Sought here is a crystal among 11 crystals of three elements with a density of 5.936 g/cm³, within 0.200 g/cm³. Values come from PET-OMat-S in UPET, one candidate at a time.

The table below lists the mean atomic mass of each candidate, which is already known.

```
candidate  structure  mean atomic mass (u)
FeNiO2        P4/mmm                 36.63
CoPtMo6         Pm-3                103.71
YAlPt          P-62m                103.66
CuGeTe2       P4/mmm                 97.84
NiMoP2      P6_3/mmc                 54.15
FeNi4Pt3      I4/mmm                109.48
Co3IrMo4        Pmm2                 94.10
NbMoN2        P4/mmm                 54.22
Hf3P2S3        P-62m                 86.70
MgSiN2          R-3m                 20.10
ZrHf3N4       I4/mmm                 85.34
```

Guiding the choice is a trend from earlier results for crystals of three elements: those with a higher mean atomic mass mostly have a higher density. Starting with Hf3P2S3 gives 7.357 g/cm³. That is too high, so a crystal with a lower mean atomic mass is next: ZrHf3N4, whose mean atomic mass is 85.34 u. It gives 12.041 g/cm³. The result for ZrHf3N4 moved away from the target, against the rule of thumb, so mean atomic mass is not all that counts. The search goes on. With the value too high, MgSiN2 is tried next for its lower mean atomic mass of 20.10 u. Result: 3.884 g/cm³. From the last two results, a straight line points to a mean atomic mass near 36.51 u. Running FeNiO2, at 36.63 u, gives 6.059 g/cm³. This is the crystal that was looked for. It meets 5.936 g/cm³, and the search needed four runs.